## Search among films with (010) faces that contain tellurium for a target work function

Which of 13 films with (010) faces that contain tellurium has a work function of 4.94 eV, within 0.03 eV? To answer this, I calculated the work function of one candidate after another with PBEsol in VASP 6.6.1. For reference, the candidates and their mean nearest-neighbour distance, known from earlier calculations, are:

| candidate | crystal structure | film | mean nearest-neighbour distance (Å) |
|---|---|---|---|
| PdPtTe2(010) | P2_1/m | 4.0 Å | 2.502 |
| Co3Te4S2(010) | – | 9 Å, S at the surface | 2.366 |
| GeSnSb2Te5(010) | Cm | 9.1 Å | 2.862 |
| CuAuTe(010) | Cmcm | 8.9 Å | 2.554 |
| PdPtTe4(010) | C2/m | 6.1 Å | 2.617 |
| ZrTe(010) | Pnma | 7.5 Å | 2.802 |
| Pb4Te2SeS(010) | C2/m | 6.6 Å | 2.941 |
| Bi3SbTe4Se2(010) | Cm | 6.4 Å | 2.766 |
| RuTe2(010) | Pnnm | 9.6 Å | 2.561 |
| Bi2Sb2Te5Se(010) | Cm | 6.4 Å | 2.858 |
| Ag2Te(010) | P2_1/c | 8.8 Å | 2.723 |
| PtTeSe(010) | P2_1/m | 5.9 Å | 2.504 |
| IrTe2(010) | C2/m | 6.0 Å | 2.549 |

I picked the next candidate using a trend seen in earlier results for films with (010) faces that contain tellurium, where those with a larger mean nearest-neighbour distance mostly have a smaller work function. For the first candidate, GeSnSb2Te5(010), the calculation gives 4.50 eV. To raise the result, I turned to PdPtTe4(010), which has a smaller mean nearest-neighbour distance of 2.617 Å. Its result is 4.93 eV. The search therefore ends here, with this crystal as the one sought.